The objective was a density of 3.851 g/cm³ (tolerance 0.005 g/cm³) for Cs2Sn2Br3Cl3 (P4mm), adjusted through the biaxial strain in the (110) plane. Runs were done in VASP 6.6.1 with PBEsol. The available runs covered -0.8, 0, +0.8 and +1.6 %, and nothing in between or beyond.

The search started at +1.6 %, which gave 3.811 g/cm³. It was known that stretching a crystal usually lowers its density. As the current value was too low, the search moved to +0.8 %, which gave 3.848 g/cm³. The result met the target of 3.851 g/cm³ within the tolerance, so no further runs were made.